The aim was to find the pressure at which the density of InTe (rock salt) reached 7.061 g/cm³, within 0.010 g/cm³. This was answered with PBEsol calculations in GPAW. The set of settings was fixed in advance at 0, 0.5, 1 and 2 GPa, so runs could be made at these values only.

The first run, at 0 GPa, gave 6.955 g/cm³. The value so far was too low. Since pressure raises the density, the next run used 0.5 GPa, which gave 7.024 g/cm³. A linear estimate from the last two runs put the target at about 0.77 GPa. The run was made at 1 GPa, the nearest available, and gave 7.088 g/cm³. The search stopped here with no setting inside the tolerance. The target, 7.061 g/cm³, lay between the results of the adjacent settings 0.5 GPa and 1 GPa, and neither was within the tolerance. Of the two, 1 GPa was closer, with 7.088 g/cm³. A straight line between the results met the target at about 0.79 GPa.

All runs described above are listed below in the order in which they were made.

```
pressure (GPa)  density (g/cm³)
0                         6.955
0.5                       7.024
1                         7.088
```